# Searching crystals that contain oxygen for a chosen minimum direct gap

We had 11 crystals that contain oxygen and wanted one with a minimum direct gap of 3.78 eV, give or take 0.10 eV. Each candidate took its own HSE06@PBE calculation in GPAW, one after the other. The structures we used had already been relaxed with PBEsol, a different method from the one used here. The table below gave the mean atomic mass of each candidate, known before the search started.

```
candidate,structure,mean atomic mass (u)
MgO,Pm-3n,20.15
LaYSi2O7,C2,36.00
LiTaO3,Pnma,47.18
TlAsO4,I-4,57.22
K3IO,Pm-3m,52.04
SrZnO2,Pnma,46.25
BaSr2Sn3O9,P-3m1,54.18
ZrSi2GeO8,Pm,29.00
TlSbO3,R-3,74.83
ZrO2,P2_1/c,41.07
LuAl2BiO6,P4/mmm,53.39
```

Earlier results for crystals that contain oxygen showed that those with a higher mean atomic mass mostly had a smaller minimum direct gap. We used that to guide the choice.

First up was K3IO. Its minimum direct gap was 2.64 eV. That was too low, so the next crystal had a lower mean atomic mass. It was ZrO2, with 41.07 u, and it gave 5.63 eV. Joining the last two results with a straight line, we put the target at a mean atomic mass of roughly 47.86 u. We took LiTaO3, the closest one left at 47.18 u, and got 4.48 eV. Here is how this one ended. We were aiming for 3.78 eV, and by then the results and the search rule had narrowed the mean atomic mass to the range from 47.18 u to 52.04 u. None of the candidates still untried fell inside it, so the search stopped. The closest value came from LiTaO3, with 4.48 eV.